The aim is to find the biaxial strain in the (0001) plane at which SrRu2O6 (P-31m) has a mean nearest-neighbour distance of 1.969 Å to within 0.001 Å, using HSE06 in VASP 6.6.1. Calculations can only be run at the following settings: -4.5, -3, -1.5 and 0 %.

At 0 % the result is 1.986 Å. The value so far is too high. Since stretching a crystal usually moves its atoms apart, the next run uses -1.5 %, which gives 1.979 Å. The last two points, joined by a straight line, meet the target at about -3.6 %. We used -3 %, the nearest setting, which gives 1.973 Å. A straight line through the last two runs reaches the target at about -4.0 %. The nearest available setting is -4.5 %, which gives 1.968 Å. That falls within the tolerance, which ends the search after four runs.

Every run mentioned above appears in the table that follows, listed in order of calculation.

| strain (%) | mean nearest-neighbour distance (Å) |
|---|---|
| 0 | 1.986 |
| -1.5 | 1.979 |
| -3 | 1.973 |
| -4.5 | 1.968 |